### Locating the strain along [11-20] under uniaxial stress at which SiC (P6_3mc) attains a prescribed uniaxial stress

The question here is at which strain along [11-20] under uniaxial stress the uniaxial stress of SiC (P6_3mc) reaches 5.1 GPa, within 1.0 GPa, and calculations with LAK in VASP 6.6.1 are used to answer it. It should be kept in mind that the available settings are restricted to -2, -1, +1 and +2 %, and no calculation can be performed between or beyond them.

A first calculation at −1 % yields −5.2 GPa.
It is known that more stretching needs more tensile stress. With the current value too low, this fixes the side on which the search must continue, and the run with +1 % returned 5.0 GPa.
This meets the target 5.1 GPa within the tolerance, which concludes the search after two runs.